Choosing the strain along [100] under uniaxial stress that gives Ta2O5 (Cmmm) a wanted minimum direct gap

This search concerns Ta2O5 (Cmmm) and its minimum direct gap. The target is 5.059 eV, with a tolerance of 0.005 eV. The setting to vary is the strain along [100] under uniaxial stress, and the runs use GLLB-SC in GPAW. All structures had already been relaxed with r2SCAN. This is a different method from the one used for the values. We can run calculations at the following settings only: -0.8, 0, +0.8 and +1.6 %.

The search starts at 0 %. The result is 5.022 eV. The result is below the target. A single run gives no direction. So a second run follows at +1.6 %, and it gives 4.956 eV. A linear estimate from the last two runs puts the target near -0.90 %. The closest setting that can be used is -0.8 %. The run there gives 5.057 eV. The result lies within the tolerance. The search took three runs in total.

Here is the complete list of runs described above. They appear in the order in which they were carried out.

\begin{tabular}{lr}
\hline
strain (\%) & minimum direct gap (eV) \\
\hline
0 & 5.022 \\
1.6 & 4.956 \\
-0.8 & 5.057 \\
\hline
\end{tabular}